# Screening crystals that contain cobalt for a chosen value of the degree of spin polarisation near the Fermi level

To find which of 10 crystals that contain cobalt reaches a degree of spin polarisation near the Fermi level of 100.27 % within 3.00 %, the candidates are calculated one by one with PBE+rVV10L in VASP. All calculations start from structures relaxed earlier with PBEsol. For all candidates, the known mean atomic mass is given in the following table.

```
candidate     structure  mean atomic mass (u)
CoRh               R-3m                    81
MnCo6Pt          P4/mmm                    75
Co2Rh             P-3m1                    74
FeCo               Cmmm                    57
FeCo3Ni3Ge         P4mm                    60
K3CoF6            Fm-3m                    29
CoPd            WC type                    83
In2Co3Pd3Bi2       Pmm2                   114
Ta2CoRu          P4/mmm                   130
BaCoO3         P6_3/mmc                    49
```

As earlier results for crystals that contain cobalt show, those with a higher mean atomic mass tend to have a lower degree of spin polarisation near the Fermi level, which serves as a guide in choosing candidates.

First, MnCo6Pt is calculated, giving a degree of spin polarisation near the Fermi level of 21.92 %. Next comes K3CoF6, chosen for its lower mean atomic mass of 29 u because the last result was too low, and it yields 99.97 %. The tolerance is satisfied, which identifies this crystal as the one the search was looking for.